Calculations with SevenNet-l3i5 in SevenNet 0.13.0 seek the strain along [010] under uniaxial stress at which the volume per atom of GeSn4 (R-3m) equals 33.51 Å³, within 0.01 Å³. The possible settings are -1.2, 0, +1.2 and +2.4 %. Values between them were not calculated.

The first run is made at 0 %. The result is 33.34 Å³.
The last result was too low. In general, stretching a crystal usually gives it more volume. This led to +1.2 % as the next setting, with a result of 33.43 Å³.
A linear estimate from the last two runs puts the target near +2.3 %. The closest setting is +2.4 %, which gives 33.51 Å³.
The result lies within the tolerance. No further runs were needed.